Which biaxial strain in the (0001) plane brings the density of NbN (NiAs type) to 8.15 g/cm³, within 0.03 g/cm³, was established by successive PET-MAD-S 1.6 calculations with UPET. Calculations are available only at -2, -1, 0, +1 and +2 %, so the search is confined to these settings.

The search begins at 0 %, where the value is 8.28 g/cm³.

Because stretching a crystal usually lowers its density, a result that is too high points to the side of the range where +2 % lies, and the run at that setting gave 8.01 g/cm³.

A straight line through the last two results reaches the target at about +1.0 %. The nearest available setting is +1 %, which gives 8.14 g/cm³.

This lies within the tolerance, and the search ended there.